Calculations with r2SCAN, done in VASP 6.6.1, are used to find the strain along [100] under uniaxial stress at which the mean nearest-neighbour distance of Fe (I4/mmm) comes to 2.419 Å, within a tolerance of 0.001 Å. For reference, the available settings are -1.6, -0.8, 0 and +0.8 %, and no others.

The search starts at -0.8 %, with a result of 2.396 Å. The current value is too low. From physics, stretching a crystal usually moves its atoms apart, so the search steps to 0 %. This gives 2.416 Å.

The value moved toward the target but did not reach it. Going further, to +0.8 %, gives 2.419 Å. This lies within the tolerance, so the search ends after three runs.